# Pt (fcc): adjusting the shear strain ε_xy to reach a given energy above the undeformed crystal

We want to know the shear strain ε_xy for which the energy above the undeformed crystal of Pt (fcc) comes to 0.4 meV/atom within 0.1 meV/atom. Calculations with r2SCAN, carried out in the unnamed plane-wave code, will tell us. For this task, the runs have been set up at +0.29, +0.57, +0.86, +1.14, +1.43, +1.71 and +2 % and at no other settings.

At +2 %, where we start, the calculation gives 5.6 meV/atom. Our current result is too high, and we know that the energy rises as the crystal is deformed further. This tells us which side of the range to search, and the next run, with +1.71 %, gives 4.1 meV/atom. That moved us towards the target without reaching it, so the next run is further on, at +1.14 %. It gives 1.8 meV/atom. The direction was right, the distance too small. Going on to +0.86 %, we get 1.0 meV/atom. We are closer now, but not yet there, so we continue in the same direction to +0.57 % and obtain 0.4 meV/atom. The value 0.4 meV/atom at +0.57 % meets the target, so we stop here, having made five runs.